Candidates among crystals that contain phosphorus with a prescribed band gap

Which of 13 crystals that contain phosphorus has a band gap of 1.748 eV, within 0.090 eV? Candidates were calculated one after another with HSE06 in VASP. For the geometries, we relied on an earlier relaxation with PBEsol. Each candidate's mean atomic mass, known in advance, appears in the table below.

| candidate | structure | mean atomic mass (u) |
|---|---|---|
| TiCoP | half-Heusler | 45.9 |
| Al2SbP | P-4m2 | 51.7 |
| Sr2PH | P3m1 | 51.8 |
| In6PN5 | Cm | 65.8 |
| AlInSbP | Pmm2 | 73.6 |
| Al3In2P5 | R3m | 46.5 |
| ZnGeAsP | P3m1 | 61.0 |
| Ga3P2N | P3m1 | 47.5 |
| GaIn3SbP3 | Amm2 | 78.6 |
| La2PSe | P4/mmm | 96.9 |
| Al4InP5 | R3m | 37.8 |
| LaPO4 | I4_1/amd | 39.0 |
| Ga2In2As3P | P3m1 | 78.1 |

The choice of the next candidate was based on earlier results for crystals that contain phosphorus, in which a higher mean atomic mass mostly accompanies a smaller band gap.

1. For GaIn3SbP3, the first candidate, the calculated band gap is 1.002 eV.
2. The result falls short of the target. Moving to a lower mean atomic mass, we calculated AlInSbP (73.6 u) and obtained 0.932 eV.
3. Against the expected trend, AlInSbP moved the result further from the target. Since the mean atomic mass does not account for everything, we continued. Being too low, the value calls for a lower mean atomic mass. For In6PN5, with 65.8 u, the result is 0.000 eV.
4. For In6PN5, the value departs from the target despite the rule of thumb, showing that the mean atomic mass is not all that matters. We proceeded with the search. With the value below the target, we turned to Al2SbP, whose mean atomic mass is lower at 51.7 u, giving 1.258 eV.
5. Following the linear estimate of about 46.2 u for the mean atomic mass, the next candidate was Al3In2P5 (46.5 u), which yields 1.800 eV.

This crystal is therefore the one sought, and the search ended after five runs.